**Screening crystals that contain bismuth for a target effective hole mass**

The effective hole mass of 10 crystals that contain bismuth is calculated one by one with mBJ (VASP) until one reaches 0.942 mₑ within 0.090 mₑ. Before the runs, all structures had been relaxed with PBE. Candidates with their band gap, as calculated before:

| candidate | structure | band gap (eV) |
|---|---|---|
| KBiO2 | R-3m | 1.939 |
| PbBiSbO6 | P312 | 1.615 |
| Al4BiSb2As | I-42m | 1.283 |
| Al8Bi2Sb3As3 | Fmm2 | 1.129 |
| K6BiSbS8 | Cm | 2.015 |
| LuAl2BiO6 | R3 | 3.992 |
| Bi4PIO4 | C2/m | 1.011 |
| Ge2BiSbSe5 | Cm | 0.510 |
| LaAl2BiO6 | P4/nbm | 3.789 |
| TlBiF4 | P-42_1m | 5.302 |

Previous results for crystals that contain bismuth: larger band gap, mostly larger effective hole mass. Used to order the candidates. Began with KBiO2, which gives 2.610 mₑ. Above target, so smaller band gap next: Ge2BiSbSe5, band gap 0.510 eV, gives 0.262 mₑ. Linear estimate: band gap about 0.924 eV. Closest remaining candidate Bi4PIO4 (1.011 eV): 0.856 mₑ. This is the crystal sought. Search closed.